At which strain along [010] under uniaxial stress does the volume per atom of Ga2InN3 (Cm) reach 12.473 Å³, within 0.009 Å³? We answer this with calculations using PET-MAD-S 1.6 in UPET 0.3.1. Only the following settings can be used in a run: -3, -2, -1 and 0 %.

Run 1 is at 0 % and gives 12.666 Å³. The next run uses −2 % and gives 12.544 Å³. This choice follows from two facts: the value so far is too high, and stretching a crystal usually gives it more volume. A linear estimate from the last two runs puts the target near −3.2 %. We use the closest available setting, −3 %. It gives 12.478 Å³. No further runs are needed, because this value is within the tolerance. In total, the search took three runs.